### The share of Sn replaced by Si at which SnC (zinc blende) reaches a given density

The task is to find the share of Sn replaced by Si at which SnC (zinc blende) has a density of 6.4 g/cm³, within 0.2 g/cm³. The runs use PBEsol in VASP. The calculations can be done at 0, 25, 50, 75 and 100 % and at no other setting.

A first calculation at 0 % yields 6.8 g/cm³.

A value that is too high at an end setting leaves one direction open. The search takes that direction. 25 % gives 6.3 g/cm³. The tolerance is met. The search stops here.